### Which of the crystals of space group Imm2 has the wanted formation energy

Target: a formation energy of -0.5713 eV/atom, within 0.1000 eV/atom. Candidates: 16 crystals of space group Imm2. Each is calculated in turn with SevenNet-l3i5, using SevenNet.

Earlier calculations give the volume per atom of each candidate:

```
candidate     volume per atom (Å³)
HfAl2PbO6                     10.8
Ti4Al7Co                      15.3
TaVN2                          9.9
Ca6SiGeO2                     21.3
LiNbSO                        16.1
Sr6SiGeO2                     26.2
Zn5TeSe2S2                    23.3
BaAl2In2                      27.2
ZrSi2Ge2C                     18.8
MgHfAl2O6                      9.7
In5Ni6Pd                      17.0
AuPd                          16.7
Ge2N2O                        14.2
HfGa2Cu2SnO8                  11.9
ZnCdHgTe3                     34.2
ZrHfTiN3                      11.3
```

For crystals of space group Imm2, a larger volume per atom has mostly gone with a higher formation energy in earlier results, and the choice follows this. The search starts with ZrSi2Ge2C, which gives -0.0159 eV/atom. The result is above the target. A smaller volume per atom is needed, so Ge2N2O (14.2 Å³) comes next and gives -0.5461 eV/atom. The search is over: this is the crystal sought. Total: two runs.